Which of 10 crystals that contain oxygen has a mean nearest-neighbour distance of 1.9966 Å within 0.0200 Å? The mean nearest-neighbour distance is calculated with MACE-MPA-0 in MACE, one candidate at a time. Each candidate's mean atomic mass, already known, is listed in the table.

```
candidate    structure  mean atomic mass (u)
SrTiSnPbO6    P4_2/mmc                    56
MgNb2O6           C2/m                    34
Al2Ga5BiO12         R3                    40
Ba2CeSnO6       P4/mmm                    63
Al3InCd2O8          Cm                    39
LuYO3            P-3m1                    62
CaCr2O4         spinel                    30
NbSiO4              P2                    31
Ca3SbPO8           R3m                    31
PtRhO4            Pmmm                    60
```

Earlier results for crystals that contain oxygen show that those with a higher mean atomic mass mostly have a larger mean nearest-neighbour distance, which guides the choice.

The search begins with Ca3SbPO8, with a mean nearest-neighbour distance of 1.8511 Å. Too low. The next candidate has a higher mean atomic mass: Al3InCd2O8, at 39 u, gives 1.9656 Å. The straight line through the last two results reaches the target near a mean atomic mass of 41 u. The nearest candidate left is Al2Ga5BiO12 (40 u), with 1.9526 Å. Al2Ga5BiO12 moved away from the target despite the rule of thumb, showing that the mean atomic mass does not decide alone. The search continues. Being too low, the result calls for a higher mean atomic mass. PtRhO4, with 60 u, gives 1.9977 Å. This result is within tolerance of the target, so this is the crystal sought.